The question addressed is which pressure gives Zr3Si3N8 (C2) a lattice parameter b of 7.2200 Å to within 0.0080 Å. The answer comes from a series of PET-OMAD-S+D3(BJ) calculations in UPET. Calculations are limited to a fixed set of settings, namely 0, 4, 8 and 12 GPa.

The search begins at 0 GPa, where the calculation gives 7.3110 Å.

The value obtained so far is too high. Because pressure usually shortens the lattice parameters, the search moves to 8 GPa, which gives 7.2252 Å. This result lies within the tolerance around the target of 7.2200 Å, so the search stops here after two runs.